## Pressure as a handle on the lattice parameter a of ZnCdSn2O4 (Pmm2)

We look for the pressure at which ZnCdSn2O4 (Pmm2) has a lattice parameter a of 5.34 Å, within 0.01 Å, using r2SCAN+D3(BJ) in VASP. Runs are possible only at the following settings: 0, 3, 6 and 9 GPa.

Our first run is at 0 GPa. It yields 5.46 Å. So far the result is too high, and pressure usually shortens the lattice parameters. That points to 3 GPa as the next setting. It gives 5.39 Å.

A straight line through the last two runs reaches the target at about 5.1 GPa. The nearest available setting is 6 GPa, which gives 5.36 Å. From the last two runs, a linear estimate places the target at about 8.0 GPa. At 9 GPa, the nearest available setting, we obtain 5.34 Å. This meets the target of 5.34 Å within the tolerance, so no further runs are needed. In total the search took four runs.